Question: at which biaxial strain in its plane does the minimum optical phonon frequency of MoS2 (single layer) reach 240 cm⁻¹, within 1 cm⁻¹? We answer this with MACE-MPA-0 calculations in MACE 0.3.16. Runs are only possible at -1.2, 0, +1.2 and +2.4 %.

At 0 %, the first calculation gives 254 cm⁻¹.

The result lies above the target. A second run at +2.4 % should show the direction. It gives 240 cm⁻¹.

This matches 240 cm⁻¹ within the tolerance. No further runs are needed.